Finding the biaxial strain in the (0001) plane that sets the volume per atom of LaLuY2O6 (P3m1)

At which biaxial strain in the (0001) plane does the volume per atom of LaLuY2O6 (P3m1) reach 14.104 Å³, within 0.010 Å³? We answer this with PBE calculations in VASP. We can only run the calculations at -2.25, -1.5, -0.75 and 0 %.

At 0 %, the first run gives 14.191 Å³.
The value so far is too high. Since stretching a crystal usually gives it more volume, the next setting is −1.5 %. It gives 14.005 Å³.
A straight line through the last two points gives about −0.70 %. The nearest available setting is −0.75 %. It yields 14.099 Å³.
The target is met at −0.75 %, with 14.099 Å³, after three runs.